It was to be found at which strain along [0001] under uniaxial stress the volume per atom of CdH2O2 (P-3m1) comes to 9.917 Å³, within 0.005 Å³. For this, calculations were run with PBE+D3(BJ) in VASP. No runs can be made at settings other than -1.5, -1, -0.5 and 0 %.

A value of 10.021 Å³ was obtained from the first run, at 0 %. Because the result so far was too high and stretching a crystal usually gives it more volume, −1 % was chosen next. It gave 9.950 Å³. A straight line through the last two results gives about −1.46 % for the target. The nearest available setting is −1.5 %, which gave 9.916 Å³. This agrees with the target of 9.917 Å³ within the tolerance. In total, three runs were made.